The search runs over 11 crystals of space group C2 that contain oxygen. The target density is 3.56 g/cm³, within 0.04 g/cm³. One candidate at a time gets an RPBE calculation in SIESTA.

Before any run, we have the mean atomic mass of each candidate. It is listed below.

| candidate | mean atomic mass (u) |
|---|---|
| Mg2C2S3O3 | 21.68 |
| Zr2GeO6 | 39.01 |
| Si3SnO8 | 27.58 |
| Ti2GeO6 | 29.37 |
| Si2SnO6 | 30.10 |
| Si6GeSnO16 | 25.66 |
| ZrSi2O6 | 27.04 |
| Si3GeO8 | 23.74 |
| Cu4SiCO6 | 32.52 |
| Si2GeO6 | 24.98 |
| TiSi2O6 | 22.23 |

We can lean on earlier results for crystals of space group C2 that contain oxygen. In those, the density is mostly higher where the mean atomic mass is higher. So we pick candidates with that in mind. The first candidate is Si2SnO6. Its density comes out at 3.36 g/cm³. That is too low. So we want a crystal whose mean atomic mass is higher. We take Cu4SiCO6, with a mean atomic mass of 32.52 u. It gives 3.54 g/cm³. That result falls inside the tolerance. The search ends here with this crystal, after two runs.